To determine at which share of K replaced by Cs the mean nearest-neighbour distance of K2ICl (P4/mmm) comes to 3.54 Å (within 0.02 Å), we performed a series of r2SCAN calculations with the unnamed plane-wave code. Runs can be carried out only at 0, 25, 50, 75 and 100 %, with no intermediate settings.

A first calculation at 25 % gives a value of 3.42 Å. This falls below the target, so a second run at 50 % was needed to see which way to proceed, and it gives 3.47 Å.

The linear estimate based on the last two runs is about 85 %, and the closest setting that can be used, 75 %, gives 3.53 Å. With this result inside the tolerance, the search stops, having taken three runs in total.